## Finding the share of Al replaced by Zn at which Al (hcp) reaches a target mean nearest-neighbour distance

Calculations with PBEsol in GPAW are used to find the share of Al replaced by Zn at which the mean nearest-neighbour distance of Al (hcp) equals 2.8382 Å within 0.0100 Å. The choice is limited to 0, 25, 50, 75 and 100 %, since calculations are possible at these settings and at no others.

The search begins at 75 %, with a result of 2.6953 Å. The value is too low. One run gives no direction, so the next run is at 25 %, giving 2.7769 Å. The last step went the right way but not far enough, so 0 % comes next. It gives 2.8448 Å. Since the result is within the tolerance, the search ends.